Here, 9 point defects in crystals that contain silicon are candidates for a maximum gap near the Fermi level of 5.566 eV, with a tolerance of 0.080 eV. Their maximum gaps near the Fermi level are calculated singly with PBEsol, run in VASP 6.6.1, until one fits.

Earlier calculations provide the distance to the site's neighbours of each candidate, as listed below.

| candidate | crystal structure | defect | mean distance to neighbours (Å) |
|---|---|---|---|
| Sr2SiCN4 | C2/m | B-doped, cell of 32 atoms | 1.34 |
| HfSiC2 | R3m | Al-doped, cell of 48 atoms | 2.07 |
| Mg2HfSiAs4 | I-4 | Ga-doped, cell of 32 atoms | 2.45 |
| SiO2 | P4_32_12 | 25% B | 1.46 |
| Si7Ge | P3m1 | Sn-doped, cell of 32 atoms | 2.51 |
| Mg2HfSiO6 | R3 | Sb-doped, cell of 40 atoms | 2.13 |
| Si3Sn2C5 | R3m | Bi-doped, cell of 30 atoms | 2.31 |
| SiGe5N8 | Pm | 20% Ce | 2.24 |
| SiGe2SnO8 | C2/m | Ga-doped, cell of 48 atoms | 1.97 |

The choice of candidates is guided by a trend seen in earlier results for point defects in crystals that contain silicon, in which a larger distance to the site's neighbours is mostly accompanied by a smaller maximum gap near the Fermi level. For Sb-doped Mg2HfSiO6, the first crystal examined, the result is 2.329 eV. With the value below the target, SiO2 with 25% B is chosen for its smaller distance to the site's neighbours of 1.46 Å. Its result is 5.513 eV. With this value close to 5.566 eV, the search has found its crystal after two runs.